Screening of films that contain zirconium by density of states near the Fermi level

The density of states near the Fermi level was to come to 0.595 states/eV per atom, within 0.050 states/eV per atom, for one of 11 films that contain zirconium. The candidates were calculated singly with PBE in VASP. Each candidate's mean nearest-neighbour distance, known from previous calculations, is shown in the table below.

| candidate | crystal structure | film | mean nearest-neighbour distance (Å) |
|---|---|---|---|
| Zr9AlCd2(111) | – | 8 Å, Cd at the surface | 3.017 |
| ZrC(001) | rock salt | 9.4 Å | 2.303 |
| ZrMoN2(11-20) | P-6m2 | 7.5 Å | 2.110 |
| Zr2CN(010) | C2/m | 8.2 Å | 2.216 |
| ZrWN2(11-20) | P-6m2 | 7.3 Å | 2.094 |
| ZrTa(0001) | – | 8 Å, Ta at the surface | 2.817 |
| Zr2AlN(10-10) | P6_3/mmc | 14.1 Å | 2.409 |
| ZrNbZn2(010) | Amm2 | 7.9 Å | 2.641 |
| ZrSi2(001) | Cmcm | 9.2 Å | 2.540 |
| ZrTiC2(11-20) | R-3m | 8.0 Å | 2.157 |
| Zr4C3N(11-20) | R-3m | 8.3 Å | 2.234 |

Previous results for films that contain zirconium indicated that the density of states near the Fermi level mostly rose with the mean nearest-neighbour distance, those with a larger mean nearest-neighbour distance having a higher density of states near the Fermi level. The search followed this.

The search began with ZrNbZn2(010), which gave 1.171 states/eV per atom. Being too high, the result pointed to a smaller mean nearest-neighbour distance. ZrC(001) (2.303 Å) was calculated next and gave 0.178 states/eV per atom. A linear estimate from the last two results pointed to a mean nearest-neighbour distance of about 2.445 Å. The nearest remaining candidate was Zr2AlN(10-10) (2.409 Å), which gave 0.627 states/eV per atom. The crystal sought had been found, after three runs.